The aim is to find the strain along [1-100] under uniaxial stress at which LiNbS3 (R-3) has a volume per atom of 20.158 Å³, within 0.010 Å³. Method: PET-OMat-S in UPET. The search is limited to -1.5, -0.75, 0, +0.75 and +1.5 %, as runs at other settings are not possible.

The search starts at 0 %, with a result of 20.035 Å³. So far the result is too low. Because stretching a crystal usually gives it more volume, the search moves to +0.75 %, which gives 20.101 Å³. The last two results, joined by a straight line, hit the target at about +1.40 %. A run at +1.5 %, the nearest setting, gives 20.162 Å³. That result is close enough to 20.158 Å³. The search stops after three runs.